# Target mean nearest-neighbour distance in crystals that contain copper

Candidates: 12 crystals that contain copper. Target mean nearest-neighbour distance 1.9223 Å ± 0.0200 Å. One calculation per candidate, PBE, VASP.

Candidates with their known mean atomic mass:

| candidate | structure | mean atomic mass (u) |
|---|---|---|
| Sc3Cu2AuSi3 | Amm2 | 60.35 |
| Al3NiCuRu3 | Amm2 | 63.30 |
| CuAuCl2 | P3m1 | 82.85 |
| Al2NiCu | Imm2 | 44.05 |
| Cu2AuPdSn2 | I4mm | 111.32 |
| InCuTe2 | P-4m2 | 108.39 |
| CoNiCu2 | P3m1 | 61.18 |
| CuS2 | Pnnm | 42.56 |
| CuPSe2 | R3m | 63.12 |
| ZnNiCuPd | F-43m | 73.51 |
| FeCu2GeS4 | I-42m | 47.98 |
| AlInCu2O4 | Imm2 | 41.61 |

Among crystals that contain copper, those with a higher mean atomic mass have mostly had a larger mean nearest-neighbour distance in earlier results, so the search uses mean atomic mass as a guide.

1. First candidate: Sc3Cu2AuSi3. Mean nearest-neighbour distance: 2.5707 Å.
2. Above target. The next candidate, AlInCu2O4, has a lower mean atomic mass of 41.61 u and returns 1.9102 Å.

This crystal fits. No further candidates checked.